Finding the biaxial strain in the (001) plane that gives Cu2ZnSnSe4 (I-42m) the volume per atom we want

We run MACE with MACE-MPA-0 on Cu2ZnSnSe4 (I-42m) and change the biaxial strain in the (001) plane until the volume per atom lands on 24.422 Å³, within 0.030 Å³. Here the calculations cover 0, +1.5, +3 and +4.5 % and no other settings.

Our first try is at 0 %, and it comes out at 23.922 Å³.

Right now we are too low. Here the physics helps: stretching a crystal usually gives it more volume. That points us to +3 %, which gives 24.413 Å³.

We are within the tolerance now, so we can stop. In total it takes two runs.